Searching crystals of space group I-4 that contain oxygen for a chosen band gap

We ask which of 8 crystals of space group I-4 that contain oxygen has a band gap of 1.926 eV, within 0.100 eV. The band gap is calculated with PBEsol+U in VASP, one candidate at a time. The crystal structures entering these calculations had been relaxed with PBEsol in a prior step. The following table gives the mean atomic mass, already available for all candidates.

| candidate | mean atomic mass (u) |
|---|---|
| NaAuRe2O8 | 60.03 |
| ZrHfTiGeO8 | 43.18 |
| ZnCdNi4O8 | 38.61 |
| CuAuRe2O8 | 63.41 |
| Al2AsPO8 | 23.99 |
| SrCaTiPbO6 | 47.88 |
| V2AsPO8 | 27.98 |
| B2AsPO8 | 21.29 |

Among crystals of space group I-4 that contain oxygen, a higher mean atomic mass has mostly gone together with a smaller band gap in earlier results, and the search makes use of this.

A first calculation on ZrHfTiGeO8 yields 3.608 eV. This is too high, so a crystal with a higher mean atomic mass is chosen next: CuAuRe2O8, with a mean atomic mass of 63.41 u. It gives 1.103 eV. Drawing a straight line through the two most recent results, the target corresponds to a mean atomic mass of roughly 56.76 u. Of the candidates left, NaAuRe2O8 (60.03 u) is nearest, and its result is 1.182 eV. This is too low, so a crystal with a lower mean atomic mass is chosen next: SrCaTiPbO6, with a mean atomic mass of 47.88 u. It gives 1.874 eV. Since this result falls within the tolerance, this is the crystal that was sought, found after four runs.